## Searching crystals of space group C2 for a wanted density

The aim here is to find, among 13 crystals of space group C2, one with a density of 5.624 g/cm³ to within 0.300 g/cm³. Each candidate is calculated in turn using PBEsol in VASP 6.6.1. Each candidate's mean atomic mass is known in advance, as the following table shows.

| candidate | mean atomic mass (u) |
|---|---|
| TiGeO4 | 31 |
| HfWSi2Ge2 | 94 |
| Zn2Si2AsP3 | 44 |
| YSc2AlSi4O14 | 25 |
| ZrWSi2Ge2 | 79 |
| NaLi3H8N4 | 7 |
| AlAgAs2P2 | 58 |
| Cd2CuAg3Ge2Te8 | 111 |
| Zr2HfO6 | 51 |
| LuYSi2O7 | 39 |
| ZrHfMo2N4 | 65 |
| Al2GaIn2As5 | 73 |
| TiHg4GeSe8 | 111 |

For crystals of space group C2, a higher mean atomic mass has mostly gone along with a higher density in earlier results. That trend guides which candidate to try. First up is TiGeO4, which gives 2.478 g/cm³. With the result below the target, we try Al2GaIn2As5, whose mean atomic mass of 73 u is higher. Its result is 4.874 g/cm³. A linear estimate through the two most recent results gives a mean atomic mass of about 86 u. Of the candidates still available, ZrWSi2Ge2 lies nearest at 79 u, and its result is 8.507 g/cm³. Taken together, the results and the rule behind the search suggest that the wanted crystal has a mean atomic mass somewhere between 73 u and 79 u. Among the candidates not yet tried, there is none in that range, and so the search closes without a match. Of everything computed, Al2GaIn2As5's 4.874 g/cm³ came nearest.